Target: an electron affinity of 2.65 eV (within 0.02 eV) for CuI (P4/nmm). The number of layers is varied and each setting is calculated with PBE+D3(BJ) in GPAW 26.7.0. Calculations are available only at 1, 2, 3 and 5 layers.

Starting at 3 layers, the run gives 2.93 eV. This is too high, and one run does not show which way to go, so a second run is made at 2 layers. It gives 2.85 eV.

Continuing in the same direction, the run at 1 layer gives 2.64 eV. This is within the tolerance of the target, and the search ends after three runs.